For ZnCd4Se2S3 (Imm2), which share of Cd replaced by Mg gives an effective electron mass of 0.13 mₑ within 0.01 mₑ? Calculations with r2SCAN in VASP decide. The admissible settings are 0, 37.5, 50, 87.5 and 100 %, and no others.

Run 1 (50 %): 0.20 mₑ. The result exceeds the target. To find the direction, a second run is made at 37.5 %, giving 0.18 mₑ. A straight line through the last two runs reaches the target at about 6 %. The nearest available setting is 0 %, which gives 0.13 mₑ. This is within the tolerance, and the search ends.

Table of runs, in the order performed:

| share replaced (%) | electron mass (mₑ) |
|---|---|
| 50 | 0.20 |
| 37.5 | 0.18 |
| 0 | 0.13 |